Finding the biaxial strain in the (0001) plane that gives Al2O3 (R-3c) the wanted band gap

At which biaxial strain in the (0001) plane does the band gap of Al2O3 (R-3c) reach 9.115 eV, within 0.050 eV? Calculations with PBE0@PBE in GPAW 26.7.0 are used to find out. Relaxation of the structures was done separately, with PBEsol, before the present calculations. Results can be obtained at -2, -1, 0, +1 and +2 %, but not at intermediate settings.

The search begins at 0 %, which gives 8.698 eV.
A second point is needed, as the first is too low and says nothing about the trend. At −2 % the value is 9.118 eV.
The search ends here, after two runs. The result is within the tolerance.
Interpolation between the runs gives about −1.99 % for a value of exactly 9.115 eV.